Which of 12 crystals of space group Pmn2_1 has a minimum direct gap of 1.566 eV, within 0.100 eV? The minimum direct gap is calculated with LDA in CP2K 2026.2, one candidate at a time. For each candidate the mean nearest-neighbour distance is already known from earlier calculations:

| candidate | mean nearest-neighbour distance (Å) |
|---|---|
| Al2SbAs | 2.49 |
| SiGe3 | 2.37 |
| GeSnO4 | 1.92 |
| SnSiO4 | 1.84 |
| AlBN2 | 1.63 |
| GaHO2 | 1.38 |
| ZnAg2SnS4 | 2.35 |
| GaInSeS | 2.43 |
| Bi2PICl2 | 2.73 |
| TiGeO4 | 1.88 |
| MgZnO2 | 1.96 |
| ScInN2 | 2.09 |

For crystals of space group Pmn2_1, earlier results show that mean nearest-neighbour distance and minimum direct gap mostly move in opposite directions: a larger mean nearest-neighbour distance usually means a smaller minimum direct gap. The choice follows from this.

The first candidate is SiGe3, with a minimum direct gap of 0.243 eV. Too low. A smaller mean nearest-neighbour distance should help, so the next candidate is MgZnO2, with a mean nearest-neighbour distance of 1.96 Å. It gives 1.629 eV. This is the crystal we were looking for, so the search ends here.